Which biaxial strain in the (0001) plane brings the mean nearest-neighbour distance of Cs2O (R-3m) to 2.8917 Å? We accept anything within 0.0020 Å. To find out, we run PET-OMat-S in UPET. The catch is that runs exist for -3, -2, -1 and 0 % and for nothing in between.

Start with -3 %. The value comes out at 2.8540 Å. Right now we are too low. From physics, stretching a crystal usually moves its atoms apart. So the next run should use -1 %. That run gives 2.8778 Å.

The last two runs define a straight line. That line reaches the target around +0.2 %. So we go to 0 %, which gives 2.8903 Å. That is close enough to the target. The search took three runs.